The aim is to find, among 8 crystals of space group Cmcm that contain nitrogen, a crystal whose lattice parameter c equals 5.80 Å to within 0.06 Å. Candidates are evaluated successively by r2SCAN+rVV10 calculations with VASP 6.6.1. Known values of mean atomic mass for the candidates are given below.

```
candidate  mean atomic mass (u)
B3P2N                        18
AlB2N3                       15
B3PN2                        15
GaIn2N3                      57
GaB2N3                       22
ScB2N3                       18
GaP2N3                       29
InB2N3                       30
```

As earlier results for crystals of space group Cmcm that contain nitrogen show, candidates whose mean atomic mass is higher usually have a lattice parameter c that is smaller. The search is steered by this trend.

The first candidate is GaIn2N3, with a calculated lattice parameter c of 4.82 Å. The value lies below the target. The next candidate, InB2N3, has a lower mean atomic mass of 30 u and gives 5.80 Å. Its result meets the target of 5.80 Å, so this is the crystal that was looked for.